I used MACE-MPA-0 in MACE to find which of 11 crystals that contain nickel reaches a mean nearest-neighbour distance of 1.845 Å. The tolerance was 0.030 Å, and each run covered one candidate. Each candidate's mean atomic mass is already available. I list them below.

```
candidate    structure  mean atomic mass (u)
CrFe3NiPt           Pm                 78.88
Co2NiAg         P4/mmm                 71.11
Fe2Co2Ni7Cu      P-4m2                 58.66
Co3Ni3N2          P312                 47.61
MnFeNi6           Pmm2                 57.87
ScNiPt4           Cmmm                147.33
NiB               Pnma                 34.75
Fe6CoNi         P4/mmm                 56.59
NiBiO3            P4mm                 63.13
BaNi2BiAs         I4mm                107.72
TiTaNbNi9         P4mm                 70.83
```

For crystals that contain nickel, earlier results link the two properties. Those with a higher mean atomic mass mostly have a larger mean nearest-neighbour distance. I picked candidates on that basis. The first candidate is MnFeNi6. Its mean nearest-neighbour distance comes out as 2.490 Å. The value is too high. Next came Co3Ni3N2, with a lower mean atomic mass of 47.61 u. That gives 1.863 Å. So this is the crystal that meets 1.845 Å.